The question is which of 13 crystals that contain zinc reaches an elastic constant C11 of 181.3 GPa, with a tolerance of 9.0 GPa. PBEsol calculations in the unnamed plane-wave code test one candidate at a time. From earlier calculations, the volume per atom of every candidate is already known.

| candidate | volume per atom (Å³) |
|---|---|
| MnZnGe (P4/nmm) | 14.08 |
| ZnSnAsP (R3m) | 23.55 |
| Ca3ZnO (Pm-3m) | 21.63 |
| Mg3Zn2CdSe6 (P31m) | 25.13 |
| Y3Zn2Ag (P4/mmm) | 22.14 |
| Zn5CdTe5Se (P3m1) | 27.95 |
| MgZnGeSnO6 (R3) | 10.64 |
| Zn5CdTe5S (P3m1) | 27.38 |
| NbZnAu6 (P4/mmm) | 16.85 |
| Zn5HgTe5Se (P3m1) | 28.00 |
| NaZn2AlTe4 (I-42m) | 30.68 |
| MgZnSi2O6 (R3) | 8.92 |
| Th2Zn (I4/mcm) | 25.68 |

Earlier results for crystals that contain zinc show that those with a larger volume per atom mostly have a lower elastic constant C11, and this guides the choice.

1. The first calculation, for ZnSnAsP, gives 120.9 GPa.
2. The value falls short, so the next candidate has a smaller volume per atom: Ca3ZnO (21.63 Å³), giving 85.4 GPa.
3. Ca3ZnO goes the wrong way, which shows that volume per atom is not all that matters. The search continues from here. Since the value is too low, NbZnAu6 follows, with its smaller volume per atom of 16.85 Å³. The result is 152.7 GPa.
4. A straight line through the last two results puts the target at a volume per atom of about 14.82 Å³. Of those left, MnZnGe comes nearest (14.08 Å³), and it gives 178.4 GPa.

Its result matches the target of 181.3 GPa within the tolerance, and the search stops after four runs.